Which biaxial strain in the (001) plane puts the density of AlGa2As2P (Imm2) where we want it

At what biaxial strain in the (001) plane does AlGa2As2P (Imm2) reach a density of 4.187 g/cm³, to within 0.005 g/cm³? Calculations with PBE in VASP 6.6.1 can settle this. You can't pick an arbitrary value here. Runs are possible only at -1, -0.5, 0, +0.5 and +1 %.

At 0 % the result is 4.236 g/cm³. The value so far is too high. Since stretching a crystal usually lowers its density, the next setting to try is +1 %, and that gives 4.190 g/cm³. The result is within the tolerance around the target, which ends the search after two runs.